## A step-by-step screen of crystals that contain lead for a wanted band gap

This search asks which of 10 crystals that contain lead reaches a band gap of 2.2 eV, with a tolerance of 0.1 eV. The calculations use LAK in VASP 6.6.1 and treat the candidates one by one. It is important to know that the atomic positions and cell shapes came from an earlier relaxation with PBE.

We already know the mean atomic mass for all candidates, and it is listed below.

```
candidate	mean atomic mass (u)
PbSb2P2I2 (R3m)	109.5
BaSn2PbO6 (Amm2)	67.8
PbSO3 (P2_1/m)	57.5
Ge9Pb (Imm2)	86.1
MnCdPb2O4 (P4/mmm)	80.7
PbTiO3 (P4mm)	60.6
SrSn2PbO6 (Amm2)	62.8
ScTaPb2O6 (Pmm2)	73.6
Cs2Pb2Br3Cl3 (P-4m2)	102.6
Ge3Pb (P6_3mc)	106.3
```

We can let earlier results guide the search. Among crystals that contain lead, those with a higher mean atomic mass have mostly shown a smaller band gap. A first calculation for PbSO3 gives 3.8 eV. Since the result is too high, the next candidate should have a higher mean atomic mass. MnCdPb2O4, at 80.7 u, gives 0.0 eV. Estimate by straight line: mean atomic mass ≈ 67.3 u. Next BaSn2PbO6 (67.8 u): 1.9 eV. From a linear estimate based on the last two results, the target lies at a mean atomic mass of about 65.8 u. Among those left, SrSn2PbO6 is nearest (62.8 u) and gives 2.2 eV. This crystal therefore meets the target of 2.2 eV within the tolerance, and the search stops after four runs.